How we set the density of Al2NiRu (P4/mmm) by changing the strain along [001] under uniaxial stress

We used UPET 0.3.1 with PET-OMat-S to work out which strain along [001] under uniaxial stress gave Al2NiRu (P4/mmm) a density of 6.84 g/cm³, allowing 0.01 g/cm³ either way. Only the settings 0, +1.2, +2.4 and +3.6 % are admissible for the calculations.

We started at +1.2 % and got 6.86 g/cm³. At this point the value was too high. We knew that stretching a crystal usually lowers its density, so we moved to +3.6 %, which gave 6.80 g/cm³. Joining the last two results with a straight line pointed to about +2.0 % for the target. The run at +2.4 %, the nearest available setting, gave 6.83 g/cm³. This was close enough to 6.84 g/cm³, so no further runs were needed.

The table below lists every run described above, in the order they were made.

```json
[
  {"strain (%)": 1.2, "density (g/cm³)": 6.86},
  {"strain (%)": 3.6, "density (g/cm³)": 6.80},
  {"strain (%)": 2.4, "density (g/cm³)": 6.83}
]
```